## Setting the density of GaAlN2 (R-3m) by strain along [0001] under uniaxial stress

The aim is to find the strain along [0001] under uniaxial stress at which GaAlN2 (R-3m) has a density of 5.840 g/cm³ to within 0.007 g/cm³, using PBEsol in Quantum ESPRESSO. Only -0.8, 0, +0.8 and +1.6 % can be used as settings for the runs.

Starting at 0 %, we obtain 5.856 g/cm³.

Because stretching a crystal usually lowers its density, a result that is too high calls for a move towards +1.6 %. That run gives 5.783 g/cm³.

Between 0 % and +1.6 % the target must be crossed, so +0.8 % comes next. It gives 5.820 g/cm³.

The search ends without a match. The results for 0 % and +0.8 %, which are neighbours, bracket 5.840 g/cm³, yet both fall outside the tolerance. 0 % comes closest with 5.856 g/cm³. Linear interpolation puts the target at about +0.36 %.